This run series determines the share of O replaced by S at which the volume per atom of ZrTi3O8 (Cm) reaches 19.78 Å³, within 0.20 Å³. Each run is a PBEsol calculation in VASP. Runs are possible only at the following settings: 0, 12.5, 50, 87.5 and 100 %.

The starting setting is 100 %. The calculated value there is 20.27 Å³. An extreme setting was used first. Its result is too high. This leaves the settings on one side only. The workflow selects 50 % from them and obtains 19.06 Å³. The last two results define a straight line. This line meets the target at about 80 %. The next run uses the nearest setting, 87.5 %, and gives 19.72 Å³. The result is close enough to the target. The search finishes after three runs.